### A search among copper-doped crystals for a given substitution energy

This search looks among 15 copper-doped crystals for one with a substitution energy of 5.2 eV, within 0.2 eV. Candidates are calculated one by one with PET-OMat-S in UPET 0.3.1. Earlier calculations give the distance to the site's neighbours of each candidate. The table lists these values.

```
candidate   crystal structure                                                                defect  mean distance to neighbours (Å)
Al2CoAg                P4/mmm     Cu-doped, −3% biaxial strain in the (001) plane, cell of 32 atoms                           2.8005
Zr2InPd2Sb              I-42d                                            Cu-doped, cell of 24 atoms                           2.7359
Mg4SiGe                P4/mmm                                            Cu-doped, cell of 24 atoms                           2.7067
MgZnO2                 P4/mmm                                            Cu-doped, cell of 32 atoms                           2.1721
ZrHfTi2S8                  Pm                                            Cu-doped, cell of 24 atoms                           2.6968
NiTe                NiAs type  Cu-doped, +0.5% biaxial strain in the (0001) plane, cell of 32 atoms                           2.7048
CoPdSi4                P4/mmm                                            Cu-doped, cell of 24 atoms                           2.4561
LiAl2AgPd4               R-3m                                            Cu-doped, cell of 32 atoms                           2.8221
MgAu                CsCl type                                            Cu-doped, cell of 32 atoms                           2.8436
MgGeAs2                 I-42d                                            Cu-doped, cell of 40 atoms                           2.3741
Ti3Au                   Pm-3n                                            Cu-doped, cell of 32 atoms                           2.8220
RuSi                CsCl type                                            Cu-doped, cell of 32 atoms                           2.5431
HfO2                   P2_1/c                                            Cu-doped, cell of 24 atoms                           2.1715
NbN                 NiAs type                                            Cu-doped, cell of 36 atoms                           2.3095
Li4NiHg2Sn                R3m                                            Cu-doped, cell of 32 atoms                           2.7299
```

For copper-doped crystals, earlier results link the distance to the site's neighbours and the substitution energy. A larger distance to the site's neighbours mostly means a lower substitution energy. The choice of candidates follows this rule.

Cu-doped LiAl2AgPd4 is the first candidate. It gives −0.4 eV. The result is below the target. The next choice is Cu-doped MgGeAs2, with a smaller distance to the site's neighbours of 2.3741 Å. It gives 1.6 eV. This is under the target. Next is Cu-doped HfO2, with a smaller distance to the site's neighbours of 2.1715 Å. The result is 11.6 eV. A straight line through the last two results puts the target at a distance to the site's neighbours of about 2.3012 Å. Of the candidates left, Cu-doped NbN comes nearest, with 2.3095 Å. It gives 2.9 eV. Since the value is too low, we move to a smaller distance to the site's neighbours. The candidate is Cu-doped MgZnO2 (2.1721 Å), which gives 5.1 eV. This is the crystal we were looking for. No more candidates are needed.